The aim is to find, among 10 crystals that contain yttrium, one whose mean nearest-neighbour distance equals 2.2684 Å within 0.0200 Å. Candidates are calculated one at a time with PET-OMat-S, using UPET 0.3.1. The candidates and their known mean atomic mass are as follows.

```
candidate	structure	mean atomic mass (u)
Y2MgO4	I4/mmm	38.02
Li4YNbN4	P2/m	26.56
Y2ScAl2N5	C2/m	34.68
YCrO4	I4_1/a	34.15
RbYMo2O6	P4/mmm	46.23
Y2AlGaNi8	Cmmm	62.01
YInN2	C2/m	57.94
Y3Sc2GaN6	P3m1	42.53
Y2ScBN4	Pmm2	36.20
YC6	Pm-3m	23.00
```

Earlier results for crystals that contain yttrium show that those with a higher mean atomic mass mostly have a larger mean nearest-neighbour distance. This guides the choice of candidates.

Y2MgO4 is calculated first and gives a mean nearest-neighbour distance of 2.0437 Å.

Being below the target, the result calls for a higher mean atomic mass. The next candidate, RbYMo2O6 at 46.23 u, gives 2.1670 Å.

This is below the target, so a crystal with a higher mean atomic mass is next: YInN2, with 57.94 u. It gives 2.3711 Å.

The search ended without a match. The results so far and the rule that guided the search place the wanted crystal at a mean atomic mass between 46.23 u and 57.94 u, but none of the untried candidates falls in that range. The closest value came from RbYMo2O6, at 2.1670 Å.